Using LAMMPS 22 Jul 2025 and MEAM, we search for the biaxial strain in the (001) plane at which MnFe2Co2Ni7 (Pmmm) reaches a volume per atom of 11.161 Å³ within 0.020 Å³. Calculations are available only at the following settings: -3, -2, -1 and 0 %.

At 0 %, the first result is 11.256 Å³. So far the result is too high. We know that stretching a crystal usually gives it more volume. Following that, the next run uses -1 % and yields 11.149 Å³. That value lies close enough to the target of 11.161 Å³, and the search stops after two runs. For exactly 11.161 Å³, interpolation between the runs gives about -0.89 %.